For AlGaCo2 (P4/mmm), the aim is a Fermi velocity of 2.575 ×10⁵ m/s, within 0.004 ×10⁵ m/s, and the quantity to be varied is the strain along [110] under uniaxial stress. The calculations were carried out at the WC level in Elk. Before these calculations, the structures were relaxed using PBEsol. Calculations are, however, available only at 0, +1, +2 and +3 %, so the answer must be drawn from these settings alone.

Starting at +1 %, one obtains 2.548 ×10⁵ m/s. As the value is below the target and the direction is not yet known, a second point is taken at +2 %, giving 2.516 ×10⁵ m/s. A linear estimate from the last two points places the target near +0.2 %, so the next run is at 0 %, the closest setting available. It gives 2.572 ×10⁵ m/s. With the target met to within the tolerance, nothing further is required.